The density of CaZrO3 (Cm) as a function of the biaxial strain in the (010) plane

The question is at which biaxial strain in the (010) plane the density of CaZrO3 (Cm) reaches 4.57 g/cm³, to within 0.01 g/cm³. Calculations with VASP at the PBE level are used to answer it. Calculations are, however, available only at -2.4, -1.6, -0.8 and 0 %, so the answer must be drawn from these settings alone.

The first run, at 0 %, gives 4.45 g/cm³.
It is known that stretching a crystal usually lowers its density. As the result obtained so far is too low, the search moves accordingly to -0.8 %, where the value is 4.50 g/cm³.
Drawing a straight line through the two most recent results, one expects the target at roughly -1.92 %. At -1.6 %, the nearest available setting, the value is 4.53 g/cm³.
A straight line through the last two runs reaches the target at about -2.67 %. The nearest available setting is -2.4 %, which gives 4.57 g/cm³.
The target of 4.57 g/cm³ is thereby met to within the tolerance, and the search stops here.